**Tuning the density of RuO4 (C2/c) through the biaxial strain in the (001) plane**

The question is at what biaxial strain in the (001) plane the density of RuO4 (C2/c) equals 3.401 g/cm³, give or take 0.010 g/cm³. Each run is an HSE06+D3 calculation in VASP. Keep in mind that runs are restricted to -2, -1, 0, +1 and +2 %.

A first run at 0 % comes out at 3.346 g/cm³.
The value so far is too low. Since stretching a crystal usually lowers its density, the next setting to try is -1 %. It gives 3.397 g/cm³.
With 3.397 g/cm³ at -1 %, the target is met after two runs.